**Change in volume per atom among yttrium-doped crystals**

Which of these 9 yttrium-doped crystals has a change in volume per atom of −0.686 %, within 0.100 %? Each candidate is calculated in turn, with PBEsol in VASP 6.6.1. Earlier calculations give the distance to the site's neighbours of each candidate:

| candidate | crystal structure | defect | mean distance to neighbours (Å) |
|---|---|---|---|
| SrTiO3 | cubic perovskite | Y-doped, cell of 40 atoms | 2.67 |
| ZrHf3O8 | Pmm2 | Y-doped, cell of 24 atoms | 2.24 |
| Mg3Zn5O8 | P3m1 | Y-doped, cell of 48 atoms | 2.15 |
| Sc9ZrIn2 | P4/mmm | Y-doped, cell of 24 atoms | 3.21 |
| Cu2ZnSnS4 | I-42m | Y-doped, cell of 32 atoms | 2.57 |
| HfSiO4 | I4_1/amd | Y-doped, cell of 36 atoms | 2.28 |
| ScAlO3 | Pnma | Y-doped, cell of 40 atoms | 2.34 |
| SrCu4As2 | R-3m | Y-doped, cell of 28 atoms | 3.20 |
| SrPt2 | cubic Laves | Y-doped, cell of 24 atoms | 3.21 |

The choice rests on earlier results for yttrium-doped crystals. In these, the change in volume per atom mostly falls as the distance to the site's neighbours rises.

The first candidate is Y-doped Cu2ZnSnS4. Its change in volume per atom comes out at 0.991 %. The result is above the target. So the next pick is Y-doped SrCu4As2, with a larger distance to the site's neighbours of 3.20 Å. It gives −2.480 %. Since the result is too low, the next candidate has a smaller distance to the site's neighbours. This is Y-doped SrTiO3, with 2.67 Å. Its result: −0.592 %. That is close enough to −0.686 %. This crystal is the answer.